Tuning the lattice parameter a of AlB3PN3 (Pmm2) through the pressure

Calculations with PBE+D3(BJ) in VASP 6.6.1 locate the pressure at which the lattice parameter a of AlB3PN3 (Pmm2) comes to 2.7964 Å, accepting a deviation of 0.0008 Å. We compute this quantity only at 0, 1.5, 3 and 4.5 GPa.

A first calculation at 3 GPa gives 2.7857 Å. The value so far is too low. Since pressure usually shortens the lattice parameters, the next run uses 0 GPa, which gives 2.7963 Å. This result lies within the tolerance, and the search ends.